**Search among crystals of space group Imm2 that contain germanium for a target bulk modulus**

Which of 13 crystals of space group Imm2 that contain germanium has a bulk modulus of 179 GPa, within 5 GPa? Bulk modulus is calculated for one candidate at a time with PET-OMat-S in UPET.

The volume per atom of each candidate is known from earlier calculations:

```
candidate     volume per atom (Å³)
Si3GeSn2                      25.7
Ge5SnPb4                      32.7
TaSi2Ge2C                     17.8
Si5Ge10Sn                     23.4
SiGe7Sn2                      25.9
Li3Co4Ni2Ge3                  11.1
Nb2GeS                        16.9
SiGe8C                        20.8
CoNiRuGe6                     16.0
SiGeSn2                       28.9
GeSn3C2                       20.1
Ta2Mo2Si7Ge                   14.4
SiGe2Sn3                      29.1
```

For crystals of space group Imm2 that contain germanium, earlier results indicate that the bulk modulus is mostly lower where the volume per atom is larger. Candidates are selected accordingly.

Candidate 1: Nb2GeS, result 162 GPa. Below target. A candidate with a smaller volume per atom is taken: Ta2Mo2Si7Ge, volume per atom = 14.4 Å³, giving 182 GPa. The result matches 179 GPa, so this crystal is the one sought. The search ends after two runs.